This workflow searches 13 sheets that contain sulfur for an electron affinity of 4.014 eV, accepting results within 0.070 eV. Each candidate is calculated in turn with HSEsol in VASP. All structures were first relaxed with PBE+D3(BJ) and then used unchanged in the calculations.

The candidates and their band gap, as found in earlier calculations, are as follows.

| candidate | form | band gap (eV) |
|---|---|---|
| WS2 | single layer | 2.427 |
| WSeS | 4 layers | 1.324 |
| WMoS4 | single layer | 2.390 |
| MoS2 | turned 180°, S over S | 2.160 |
| ZrHfS4 | single layer | 1.829 |
| In2SeS | 2 layers | 2.004 |
| SnS2 | parallel, S over a deeper S | 2.261 |
| ZrSnS4 | 2 layers | 0.920 |
| Bi2S2O | single layer | 1.231 |
| PtS2 | 4 layers | 0.865 |
| ScInS3 | single layer | 1.460 |
| TaReS4 | single layer | 1.898 |
| Sb2S3 | single layer | 1.137 |

Earlier results for sheets that contain sulfur show that those with a larger band gap mostly have a smaller electron affinity, and this guides the choice of the next candidate.

The first candidate is In2SeS, with a calculated electron affinity of 4.338 eV.

Since the value is too high, MoS2 is tried next because of its larger band gap of 2.160 eV. Its result is 4.004 eV.

This crystal meets the target of 4.014 eV, which concludes the search after two runs.